Runs with LAK in VASP are used to find the share of Cl replaced by Br at which LiCl (rock salt) reaches a band gap of 6.9 eV. A deviation of up to 0.1 eV is accepted. Calculations are available only at 0, 25, 50, 75 and 100 %.

The starting point is 75 %. There the value is 6.6 eV. This is below the target. A second point is needed to see the trend. At 50 % the value is 6.9 eV. The target of 6.9 eV is reached within the tolerance. The search ends after two runs.